# The volume per atom of Li2AgP (P6_3/mmc) as a function of pressure

At what pressure would the volume per atom of Li2AgP (P6_3/mmc) reach 14.7 Å³, within 0.1 Å³? Calculations with r2SCAN in VASP 6.6.1 were used to find out. Only a fixed set of settings was available for the simulations: 0, 1.5, 3 and 4.5 GPa.

The first run, at 0 GPa, gave 15.5 Å³. With the current value too high, the search drew on a basic fact: pressure lowers the volume per atom. Following it, the next run was made at 1.5 GPa and gave 15.1 Å³. Fitting a straight line to the last two runs gave an estimate of about 3.0 GPa. The closest available setting was 3 GPa, and it yielded 14.7 Å³. This result fell within the tolerance, so no further runs were needed. In all, the search took three runs.